For TiSnPb2O6 (Pmm2), I want to know at which pressure the band gap equals 2.252 eV to within 0.010 eV. I run VASP with PBEsol at a series of settings to find out. My runs are restricted to 0, 2, 4, 6 and 8 GPa.

I started at 0 GPa, which gives 2.143 eV. First run: extreme setting, value too low. Remaining settings lie on one side. Run at 2 GPa gives 2.256 eV.

This meets the target within the tolerance, so I concluded the search after two runs. The runs, interpolated, give about 1.93 GPa as the setting for exactly 2.252 eV.